**Strain normal to the plane of Si3Sn (P-4m2) as a function of biaxial strain in the (001) plane**

We look for the biaxial strain in the (001) plane at which Si3Sn (P-4m2) has a strain normal to the plane of 2.3 %. A deviation of up to 0.2 % is accepted. Each run is a PBE calculation with GPAW. Only the settings -3, -1.5, +1.5 and +3 % are available for runs.

At −1.5 %, the first calculation gives 1.2 %. The search stands at a value that is too low. It is known that a crystal that is stretched in a plane usually gets thinner across it. Following that, the next setting is −3 %. It gives 2.3 %. That is within the tolerance of the target. The search ends here.